# Searching crystals that contain oxygen for a target refractive index

The task is to find, among 12 crystals that contain oxygen, one with a refractive index of 2.47, to within 0.03. Each candidate is calculated separately with PBEsol in Quantum ESPRESSO 7.5. The crystal structures were relaxed beforehand with LDA, a different method from the one used for the values here.

For each candidate, the minimum direct gap is already known from previous calculations:

\begin{tabular}{lr}
\hline
candidate & minimum direct gap (eV) \\
\hline
LiAlO2 (R-3m) & 6.9 \\
K2TaNbO6 (Fm-3m) & 1.8 \\
SiO2 (rutile) & 5.7 \\
HfO2 (rutile) & 4.1 \\
BaTiO3 (Amm2) & 2.3 \\
AlAgO2 (R-3m) & 2.2 \\
BaTiO3 (cubic perovskite) & 1.9 \\
MgO (zinc blende) & 3.7 \\
GeO2 (rutile) & 1.9 \\
BaZrO3 (cubic perovskite) & 3.4 \\
BaTiO3 (R3m) & 2.4 \\
BaTiO3 (P4mm) & 2.1 \\
\hline
\end{tabular}

Within crystals that contain oxygen, the refractive index has mostly been lower where the minimum direct gap is larger, according to earlier results. This rule, limited to crystals that contain oxygen, steers the choice of candidates.

The first calculation, for LiAlO2, gives a refractive index of 1.76. Since the result lies below the target, we turn to a crystal with a smaller minimum direct gap. This is BaZrO3, at 3.4 eV, and it gives 2.22. Because this is too low, we try BaTiO3 (P4mm), which has a smaller minimum direct gap (2.1 eV), and obtain 2.52. Joining the last two results by a straight line, the target falls at a minimum direct gap of roughly 2.3 eV. Among those left, BaTiO3 (Amm2) with 2.3 eV is nearest, and its result is 2.50. That is within the tolerance of the target, and this crystal is the one we wanted.